Using PET-OMAD-S in UPET 0.3.1, I calculate the density of one candidate at a time, looking among 15 crystals of space group Fm-3m for a value of 14.02 g/cm³ within 0.60 g/cm³. Each candidate's mean atomic mass is known in advance. The table gives it.

| candidate | mean atomic mass (u) |
|---|---|
| CrMo3 | 85 |
| Cs2SnI6 | 127 |
| Na6CdCl8 | 36 |
| Cs2AgAsBr6 | 93 |
| Pt7Sb | 186 |
| Ba2ZrGeO6 | 53 |
| AuSn3 | 138 |
| TiTa3 | 148 |
| Zr8CN7 | 52 |
| Ba3Li | 105 |
| TaAu3 | 193 |
| Ba2RuH6 | 42 |
| Nb3In | 98 |
| Cs2TeBr6 | 97 |
| Sc6In2CN | 53 |

Earlier results for crystals of space group Fm-3m show that those with a higher mean atomic mass mostly have a higher density. I use this to guide the choice. First, CrMo3: 9.82 g/cm³. The result is below the target. Next is AuSn3, whose mean atomic mass is higher at 138 u. It gives 9.69 g/cm³. The result of AuSn3 moved away from the target, against the rule of thumb, so the mean atomic mass is not all that counts. Since the value falls short, I move to a higher mean atomic mass and choose Pt7Sb (186 u). The result is 19.75 g/cm³. A linear estimate places the target at about 159 u in mean atomic mass. Among the remaining crystals, TiTa3 (148 u) is nearest. Its result is 14.17 g/cm³. It matches the target of 14.02 g/cm³, and I stop after four runs.